The question here is at which pressure the mean nearest-neighbour distance of Mg2ZnSnO4 (I4mm) reaches 2.061 Å, within 0.001 Å. We answer it with PBEsol calculations in SIESTA. Runs can be done at 0, 2, 4 and 6 GPa, but not at any setting in between or beyond.

The search begins at 0 GPa, with a result of 2.080 Å. The value we have is too high, and we know that pressure usually brings the atoms closer together. That points us to 2 GPa. This run gives 2.074 Å. Drawing a straight line through the last two points puts the target near 6.3 GPa, so we run at 6 GPa, the closest setting available, and get 2.061 Å. That is close enough to the target of 2.061 Å, so the search ends after three runs.